### Finding the biaxial strain in the (11-20) plane that gives Al2PN (R3m) the wanted density

For Al2PN (R3m), I look for the biaxial strain in the (11-20) plane that brings the density to 2.759 g/cm³, with a tolerance of 0.007 g/cm³. Each run is an LDA calculation in CP2K. The settings at which I am able to carry out runs are -1, 0, +1 and +2 %.

A run at 0 % comes first, and it yields 2.816 g/cm³. My result is too high at this point. Since stretching a crystal usually lowers its density, the next setting should be +1 %. It gives 2.779 g/cm³. If I draw a straight line through the last two results, it meets the target near +1.5 %. I run the closest available setting, +2 %, and obtain 2.746 g/cm³. I have to stop here without a setting that works. The target, 2.759 g/cm³, falls between the results for +1 % and +2 %, and these are adjacent settings. The nearer result belongs to +2 % (2.746 g/cm³). Linear interpolation gives about +1.6 % for the target.

To close, I list the runs described above in the table below, kept in the order in which I ran them.

| strain (%) | density (g/cm³) |
|---|---|
| 0 | 2.816 |
| 1 | 2.779 |
| 2 | 2.746 |